# The strain along [001] under uniaxial stress at which ZrHfC2 (P4/mmm) reaches a chosen density

At which strain along [001] under uniaxial stress does the density of ZrHfC2 (P4/mmm) come to 9.613 g/cm³, within 0.020 g/cm³? This is determined here with PET-MAD-S 1.6 calculations carried out in UPET 0.3.1. For this question, the available settings are -3.6, -2.4, -1.2 and 0 %. Runs at any setting in between cannot be made.

The first calculation, at −1.2 %, gives 9.582 g/cm³. Stretching a crystal usually lowers its density, as is known from physics. With the current value too low, this fixes the side on which the next setting lies, and −3.6 % was therefore run. Its result was 9.744 g/cm³.

The target is enclosed by the runs at −3.6 % and −1.2 %. A calculation at −2.4 %, which lies between them, gives 9.662 g/cm³. No available setting meets the target. The neighbouring settings −2.4 % and −1.2 % give results on either side of 9.613 g/cm³, but both lie outside the tolerance. Of the two, −1.2 % comes closer, with 9.582 g/cm³, and a linear interpolation between them places the target at about −1.7 %.